This search covers 10 crystals that contain oxygen. The target is a refractive index of 2.13, with a tolerance of 0.01, and I calculate the candidates singly with PBEsol in VASP 6.6.1.

Before choosing, I collected the band gap of each candidate from earlier calculations, as shown in the following table.

| candidate | structure | band gap (eV) |
|---|---|---|
| LiNbO3 | Amm2 | 2.41 |
| KTaO3 | Cmmm | 2.13 |
| Ge3SnO8 | P2 | 1.62 |
| SiGeO4 | P2_12_12 | 3.33 |
| Ti2SnPbO6 | I4mm | 1.06 |
| MgSiO3 | R-3 | 6.02 |
| Hf2GeSnO8 | Cmm2 | 2.48 |
| La2ScAlO6 | Cm | 3.10 |
| SrBiSbO6 | P312 | 1.73 |
| Ba2Cu2O3 | C2/m | 1.77 |

Among crystals that contain oxygen, earlier results show that a larger band gap mostly goes with a lower refractive index. I let this guide which candidate to try.

First I calculated La2ScAlO6, and the refractive index is 1.99. The value is below the target. I therefore chose KTaO3, with its smaller band gap of 2.13 eV, and got 2.21. Drawing a straight line through the two latest results suggests a band gap of roughly 2.48 eV. The closest remaining crystal is Hf2GeSnO8, at 2.48 eV, which yields 2.16. At this stage I have no further candidate to try. According to my results and the rule behind the search, the band gap of the wanted crystal should be between 2.48 eV and 3.10 eV, and none of the untried crystals lies there. The closest I reached was 2.16, for Hf2GeSnO8.